The target is a band gap of 4.244 eV for Si2CN4 (Aea2), within 0.005 eV. The corresponding biaxial strain in the (001) plane is located by a sequence of PBEsol calculations in Quantum ESPRESSO. Within the present scheme, calculations are possible exclusively at -2.4, -1.2, 0, +1.2 and +2.4 %.

The initial run is made at 0 % and yields 4.274 eV. This exceeds the target. To establish which way the value changes, a second run is made at +1.2 %, with the result 4.269 eV. The value moved towards the target but not far enough. Continuing in the same direction, the run at +2.4 % gives 4.241 eV. With this result inside the tolerance, the search ends.